# KF (rock salt): the strain along [001] under uniaxial stress that gives a chosen volume per atom

At which strain along [001] under uniaxial stress does the volume per atom of KF (rock salt) come to 18.963 Å³? The tolerance is 0.030 Å³. Runs are done with PBE+D3(BJ) in the unnamed code. Calculations can be done for -2, -1, 0, +1 and +2 % and for no other settings.

The search starts at 0 %, which gives 19.108 Å³. Stretching a crystal usually gives it more volume. The value so far is too high. So -1 % is tried next. It gives 18.978 Å³. This is close enough. The search is complete after two runs.